## Matching a prescribed band gap within crystals of space group P-4m2

This section identifies which of 14 crystals of space group P-4m2 has a band gap of 4.04 eV, within 0.10 eV. The band gap is calculated for one candidate at a time with r2SCAN0 in VASP. The crystal structures were relaxed beforehand with PBEsol.

The following table gives the known mean atomic mass of every candidate.

| candidate | mean atomic mass (u) |
|---|---|
| MgZnTe2 | 86 |
| AlBAs2 | 47 |
| Ti2Pt2SiGe | 98 |
| NbAlO4 | 31 |
| ZrTiO4 | 34 |
| GaInAs2 | 84 |
| AlBSb2 | 70 |
| ScNbO4 | 34 |
| ZnBeS2 | 35 |
| GaAlAs2 | 62 |
| TaAlO4 | 45 |
| YTaO4 | 56 |
| ZnHgS2 | 83 |
| AlInP2 | 51 |

Earlier results for crystals of space group P-4m2 show that those with a higher mean atomic mass mostly have a smaller band gap. This trend guides the choice of candidates. The search begins with TaAlO4, whose band gap comes out as 5.65 eV. A result above the target calls for a crystal with a higher mean atomic mass. The next candidate, AlBSb2 (70 u), gives 1.34 eV. By a linear estimate, the target corresponds to a mean atomic mass of about 54 u. YTaO4, whose mean atomic mass of 56 u is nearest among the remaining candidates, yields 5.00 eV. A straight line through the last two results places the target at a mean atomic mass of about 60 u. Of the remaining candidates, GaAlAs2 comes closest (62 u) and gives 2.71 eV. The search ended without a match. The results so far and the rule that guided the search place the wanted crystal at a mean atomic mass between 56 u and 62 u, but none of the untried candidates lies in that range. The closest result was that of YTaO4, at 5.00 eV.